This search covers 9 crystals that contain silver. The goal is a formation energy of -0.0920 eV/atom, within 0.0200 eV/atom. Candidates are calculated one at a time with MACE-MPA-0 in MACE 0.3.16. The table below lists the mean nearest-neighbour distance of each candidate from earlier calculations.

| candidate | mean nearest-neighbour distance (Å) |
|---|---|
| InAg9SnSb (P4mm) | 3.0054 |
| AgTe (rock salt) | 2.9318 |
| Al3Ag (P-6m2) | 2.8155 |
| CoAg5Pd3Sn3 (P3m1) | 2.7677 |
| Na6AgAuO4 (Cmmm) | 2.1769 |
| CuAgIBr (R3m) | 2.5943 |
| Cu3Ag3Sn2 (Pmm2) | 2.7829 |
| AgRu3 (P4/mmm) | 2.6756 |
| Al2AgAu (Pm) | 2.6421 |

Among crystals that contain silver, a larger mean nearest-neighbour distance mostly goes with a higher formation energy. This is known from earlier results. It guides the choice of candidates. First comes Al3Ag. The calculated formation energy is -0.0171 eV/atom. We are above the target. Next is CoAg5Pd3Sn3, with a smaller mean nearest-neighbour distance of 2.7677 Å. Its result is -0.1044 eV/atom. CoAg5Pd3Sn3 meets the target with -0.1044 eV/atom. The search took two runs.